Which of the crystals that contain sulfur has the wanted density of states near the Fermi level

Here 13 crystals that contain sulfur are searched for a density of states near the Fermi level of 0.140 states/eV per atom, within 0.020 states/eV per atom. r2SCAN runs in the unnamed plane-wave code take them one after another. Before these calculations, all structures had been relaxed with PBEsol. The mean atomic mass is already known for every candidate:

\begin{tabular}{lrr}
\hline
candidate & structure & mean atomic mass (u) \\
\hline
SrRuS3 & Imma & 56.97 \\
ZnCoPb2S4 & P4/mmm & 83.37 \\
LiNiSO & P3m1 & 28.42 \\
NiS & NiAs type & 45.38 \\
TiCr2S4 & C2/m & 40.01 \\
SnPbSO2 & I4mm & 77.99 \\
Cd4As2S & P3m1 & 90.22 \\
GdS & rock salt & 94.66 \\
Na2VCS & P-6m2 & 28.20 \\
Hf3As2S3 & P-62m & 97.69 \\
Rb2VCS & P-6m2 & 53.19 \\
MnCu2SnS4 & I-42m & 53.62 \\
NbSbS4 & Cmmm & 57.15 \\
\hline
\end{tabular}

Earlier results for crystals that contain sulfur show that a higher mean atomic mass mostly goes with a lower density of states near the Fermi level. This guides the choice. Starting with Rb2VCS gives 0.584 states/eV per atom. Too high. A crystal with a higher mean atomic mass comes next: GdS, at 94.66 u. It gives 0.509 states/eV per atom. The last result is above the target, so the search moves to a higher mean atomic mass. Hf3As2S3, with 97.69 u, gives 0.129 states/eV per atom. That matches 0.140 states/eV per atom within the tolerance, so this is the crystal.